Finding the biaxial strain in the (0001) plane at which WSi3C4 (P3m1) reaches a target density

Goal: find the biaxial strain in the (0001) plane that gives WSi3C4 (P3m1) a density of 5.917 g/cm³, to within 0.010 g/cm³. Method: r2SCAN in VASP 6.6.1. The available settings are 0, +0.75, +1.5 and +2.25 %. No other values can be run.

First run: 0 %. Result: 5.988 g/cm³. We try +1.5 % next, because the value is too high and stretching a crystal usually lowers its density. The run gives 5.845 g/cm³. From the last two runs, a linear estimate gives about +0.74 %. The closest setting we can use is +0.75 %. This gives 5.916 g/cm³. Close enough. The search stops after three runs.